### Reaching a set lattice parameter c in WMoSe2S2 (P3m1) by adjusting the pressure

Which pressure brings the lattice parameter c of WMoSe2S2 (P3m1) to 24.85 Å, give or take 0.03 Å? The answer comes from PBE+D3(BJ) calculations in VASP. Results are available for 0, 0.5, 1, 1.5 and 2 GPa, and nowhere in between.

First, at 2 GPa: 24.34 Å.

It is known that pressure usually shortens the lattice parameters. With the current value too low, the next setting is 1 GPa, and it gives 24.58 Å.

A linear estimate from the previous two runs gives about -0.13 GPa. Next comes 0 GPa, the nearest available setting, with 24.87 Å.

This is within the tolerance, so the search ends here.